## Tuning the volume per atom of HfTi2IrSi4 (Pm) by biaxial strain in the (001) plane

The aim is the biaxial strain in the (001) plane at which HfTi2IrSi4 (Pm) has a volume per atom of 15.21 Å³, within 0.03 Å³. Runs with MACE-MPA-0 in MACE 0.3.16 are used to find it. The available settings are limited to -3, -1.5, 0, +1.5 and +3 %.

The search starts at −1.5 %, which gives 14.82 Å³.

So far the value was too low. The next setting, +1.5 %, lies on the side indicated by the fact that stretching a crystal usually gives it more volume. Its result was 15.12 Å³.

A linear estimate points to roughly +2.4 %, so the next run is at the nearest setting, +3 %. It gives 15.28 Å³.

The search ends without a match. The target of 15.21 Å³ lies between the results for +1.5 % and +3 %, which are adjacent settings. Neither is within the tolerance. The nearer one is +3 %, with 15.28 Å³, and linear interpolation puts the target at about +2.3 %.